To find which of 9 crystals of space group R3m has a minimum direct gap of 0.45 eV within 0.08 eV, we run r2SCAN calculations in VASP, one candidate at a time. The structures used here come from a prior relaxation with PBEsol.

The candidates and their known mean atomic mass are as follows.

```
candidate    mean atomic mass (u)
Al4GaSb4P                    69.6
Al2Ga5SbAs6                  69.6
Al2GaIn2N5                   42.3
InGaZnO4                     44.8
Cd2PI                        95.7
SiGeSn2                      84.5
Mg3Al2O6                     20.3
Y2ScInN4                     49.2
AlGa3P4                      45.0
```

Earlier results for crystals of space group R3m show that those with a higher mean atomic mass mostly have a smaller minimum direct gap, which helps guide the choice here. The search opens with AlGa3P4, and its minimum direct gap is 2.19 eV. That is too high, so we turn to a crystal with a higher mean atomic mass: Al4GaSb4P, whose mean atomic mass is 69.6 u. It gives 0.49 eV. That makes it the crystal the search was after, and it ends after two runs.